We want to find which of 8 crystals that contain hafnium has a minimum direct gap of 3.15 eV, within 0.10 eV. We calculate the minimum direct gap for one candidate at a time with r2SCAN in GPAW 26.7.0. Each candidate's volume per atom is known from earlier calculations. The values are as follows.

```
candidate,structure,volume per atom (Å³)
Hf2Sn2TeS7,Cm,24.75
BaHfAl2O6,P4/mmm,10.51
NaHfCuN2,P-4m2,15.32
HfTi2SiO8,Immm,10.32
CaHf2PbO6,Amm2,13.68
HfAl2PbO6,P4/mmm,10.17
HfSiO4,P-42_1m,10.12
HfSiO4,P-4m2,10.19
```

The choice follows a trend from earlier results. In crystals that contain hafnium, the minimum direct gap is mostly smaller when the volume per atom is larger.

1. We start with Hf2Sn2TeS7, whose minimum direct gap comes out at 0.24 eV.
2. The value falls short of the target. We therefore try CaHf2PbO6, which has a smaller volume per atom of 13.68 Å³, and obtain 3.81 eV.
3. From a linear estimate based on the last two results, we expect the target near a volume per atom of 15.73 Å³. The nearest remaining candidate is NaHfCuN2, at 15.32 Å³, which yields 1.12 eV.

The search toward the target of 3.15 eV ends without a match. Based on the results and the rule I follow, the volume per atom should lie between 13.68 Å³ and 15.32 Å³, but none of the candidates I have not yet tried falls there. The closest value belongs to CaHf2PbO6: 3.81 eV.